To find the share of Ga replaced by Al at which the volume per atom of Ga2PN (Cm) is 14.806 Å³, within 0.040 Å³, I ran a series of calculations with r2SCAN in VASP. I should add that I can only run the calculations at 0, 37.5, 62.5, 87.5 and 100 % and at nothing in between.

My starting point was 100 %, and the result there was 14.667 Å³.

Because the run at the end of the range already gave too low a value, the remaining candidates all lay on one side of it. Of those, 62.5 % was next, and it gave 15.049 Å³.

On a straight line through the previous two points the target falls at about 86 %. Taking the nearest setting, 87.5 %, gave 14.818 Å³.

Since this lies within the tolerance, the search was complete after three runs.